The aim is to find the pressure at which the lattice parameter c of MoSnO5 (Amm2) reaches 13.097 Å, within 0.020 Å. Calculations with MACE-MPA-0 in MACE 0.3.16 are used to answer this. Only the settings 0, 5, 10 and 15 GPa were available for the runs.

We start at 0 GPa, where the calculation yields 13.386 Å. At this point the result is too high. It is known that pressure usually shortens the lattice parameters. This points the search toward 10 GPa, where the value is 13.108 Å. The result lies within the tolerance, and the search is complete after two runs.